SIESTA calculations with LDA guide the search. The target is a transverse strain of -0.586 % for GaNi2Bi (Pmc2_1), within 0.100 %. We vary the strain along [001] under uniaxial stress. The runs exist for -2.4, -1.2, +1.2 and +2.4 %, and for no other settings.

Run one uses -2.4 % and yields 0.987 %. Our current result is too high. Because a crystal that is stretched in one direction usually shrinks across it, we choose +1.2 % next. That run gives -0.519 %. This meets the target of -0.586 %. The search ends.